## Finding a target mean nearest-neighbour distance among crystals of 5 elements

This section looks for a mean nearest-neighbour distance of 2.549 Å, within 0.020 Å, among 8 crystals of 5 elements. We compute the mean nearest-neighbour distance of each candidate separately, with r2SCAN in the unnamed code.

Each candidate is listed below with its known mean atomic mass.

| candidate | structure | mean atomic mass (u) |
|---|---|---|
| GaAg2BTe2Se2 | C2 | 88.68 |
| Ba4ZrHf2PbO12 | I4/mmm | 69.84 |
| BaGaBO3F2 | P-62c | 37.98 |
| AlGa2Cd3Bi3Te3 | Cm | 126.12 |
| AlGaInBSb4 | Cm | 88.67 |
| Y2ScCuAg2O6 | C2 | 49.84 |
| CaTi2PbSO5 | Amm2 | 45.51 |
| Ni2Ru2Si2GeSn | Pm | 70.88 |

The choice follows a trend seen in earlier results for crystals of 5 elements. Those with a higher mean atomic mass mostly have a larger mean nearest-neighbour distance.

First comes Y2ScCuAg2O6. Its result is 2.032 Å. The value falls short of the target. A higher mean atomic mass is called for. GaAg2BTe2Se2 has 88.68 u and gives 2.334 Å. A straight line through the last two results puts the target at a mean atomic mass of about 116.33 u. Of the crystals left, AlGa2Cd3Bi3Te3 comes nearest, with 126.12 u. It gives 2.738 Å. The target was 2.549 Å. By the data and the search rule, the wanted mean atomic mass lies between 88.68 u and 126.12 u. None of the remaining candidates lies in this range. The closest was AlGa2Cd3Bi3Te3, at 2.738 Å. So the search found no crystal.